Adjusting the biaxial strain in the (001) plane until LaAlO3 (cubic perovskite) has the required minimum direct gap

Which biaxial strain in the (001) plane puts the minimum direct gap of LaAlO3 (cubic perovskite) at 3.68 eV, within 0.02 eV? Calculations with PBE in Quantum ESPRESSO settle it. The crystal structures used here were relaxed with PBEsol first. Runs are only available at 0, +0.8, +1.6 and +2.4 %.

I started at +1.6 % and got 3.45 eV. That is too low, and one run doesn't tell which way to go, so I tried +0.8 %: 3.56 eV.

A linear estimate from the last two runs points to about -0.07 %, so I ran the nearest setting, 0 %: 3.67 eV. This is within the tolerance, and the search is done.